Using PBE in Quantum ESPRESSO 7.5, I calculated the formation energy for one candidate at a time, to find which of 8 crystals of space group P2_1/m that contain sulfur reaches −1.0473 eV/atom within 0.0600 eV/atom.

The table below lists the volume per atom of each candidate, as known from earlier calculations.

<table>
<tr><th>candidate</th><th>volume per atom (Å³)</th></tr>
<tr><td>LaLuS3</td><td>24.7</td></tr>
<tr><td>Sn3S2</td><td>27.1</td></tr>
<tr><td>SrSO3</td><td>14.7</td></tr>
<tr><td>PbSO3</td><td>15.5</td></tr>
<tr><td>Cd2SnS3</td><td>22.1</td></tr>
<tr><td>ZrTiS4</td><td>19.2</td></tr>
<tr><td>SnPb2S3</td><td>26.5</td></tr>
<tr><td>Cs2Na2TeS</td><td>36.2</td></tr>
</table>

For crystals of space group P2_1/m that contain sulfur, earlier results indicate that the formation energy is mostly higher where the volume per atom is larger. The choice of candidates followed this. I began with SrSO3, whose formation energy came out as −2.1538 eV/atom. Since this falls short of the target, I turned to a crystal with a larger volume per atom, namely LaLuS3 (24.7 Å³), and obtained −2.0423 eV/atom. This value is too low. A larger volume per atom was called for, so I chose Cs2Na2TeS, at 36.2 Å³, which gave −1.0404 eV/atom. This is the crystal I was looking for, so the search ends here.